The aim is to find the biaxial strain in the (0001) plane at which the mean nearest-neighbour distance of Ti2Ta2NbC5 (R3m) reaches 2.199 Å, within 0.001 Å. This is determined by a series of PET-MAD-S 1.6 calculations in UPET 0.3.1. Calculations are available only at the following settings: -1.5, -1, -0.5 and 0 %.

A first calculation is made at 0 % and returns 2.202 Å.

So far the value is too high. It is known that stretching a crystal usually moves its atoms apart. The search therefore moves to -1 %, and the result is 2.193 Å.

Drawing a straight line through the two most recent points, one expects the target at roughly -0.33 %. The run at -0.5 %, the nearest available setting, gives 2.197 Å.

Although 2.199 Å lies between the results for -0.5 % and 0 %, which are adjacent among the available settings, neither result falls within the tolerance. Of the two, -0.5 % comes closest, with 2.197 Å. Interpolating linearly gives an estimate of about -0.30 %.